The question was which of 15 crystals of space group Fm-3m would give a band gap of 2.88 eV, with a tolerance of 0.30 eV. Candidates were calculated one after the other with GLLB-SC in GPAW. Structural relaxation had been carried out earlier with PBEsol, and the relaxed structures were used as given.

The table below gives the mean atomic mass of every candidate, which was known beforehand.

```
candidate   mean atomic mass (u)
Ba2ZnWO6                    62.0
Ba2CaWO6                    59.5
Ba2TaBiS6                   85.7
Cs2PbCl6                    76.2
Cs2AgSbF6                   60.9
Cs2LiBiBr6                  96.1
Rb2TlSbCl6                  71.0
Cs2NaYCl6                   59.0
Ba2ZrTiO6                   51.0
Sr2CaWO6                    49.5
Cs2SnCl6                    66.4
Cs2PtCl6                    74.8
Rb2AgSbCl6                  61.3
NaSbF6                      32.3
BaCaTi2O6                   36.9
```

Previous results for crystals of space group Fm-3m pointed to a smaller band gap in those with a higher mean atomic mass, and this served as the guide for the search. First, Cs2SnCl6 was calculated, giving a band gap of 5.00 eV. That was too high, so a crystal with a higher mean atomic mass came next: Ba2TaBiS6, whose mean atomic mass was 85.7 u. It gave 2.11 eV. Drawing a straight line through the last two results gave a mean atomic mass of about 80.6 u for the target. We chose Cs2PbCl6, whose mean atomic mass of 76.2 u was nearest among those left, and obtained 3.04 eV. This was the crystal in question, found after three runs.